Which of these 10 crystals of three elements reaches a minimum direct gap of 2.67 eV, within 0.10 eV? We find out by running PBEsol in GPAW 26.7.0 on one candidate after another.

For reference, these are the formation energies of the candidates from earlier calculations.

| candidate | structure | formation energy (eV/atom) |
|---|---|---|
| Si3Ge4Sn | P-4m2 | 0.0548 |
| MgHgSe2 | P-4m2 | -0.7107 |
| Pb2SeS | P-4m2 | -0.2796 |
| Zn2NCl | Pna2_1 | -0.5109 |
| TiSiO4 | C2 | -2.8722 |
| KLaTe2 | R-3m | -1.4443 |
| Tl2SnF6 | P-3m1 | -2.2170 |
| Mg3ZnO4 | Cmmm | -2.4202 |
| Ag2BrCl | Amm2 | -0.3732 |
| BaMg2S3 | Cmcm | -1.4884 |

For crystals of three elements, earlier results suggest a simple rule: a higher formation energy mostly means a smaller minimum direct gap. We follow it here.

Our first calculation, for Pb2SeS, gives 0.79 eV. Too low, so we move to a lower formation energy and try BaMg2S3 (-1.4884 eV/atom), which gives 2.73 eV. Close enough to 2.67 eV. This crystal is the one we were after.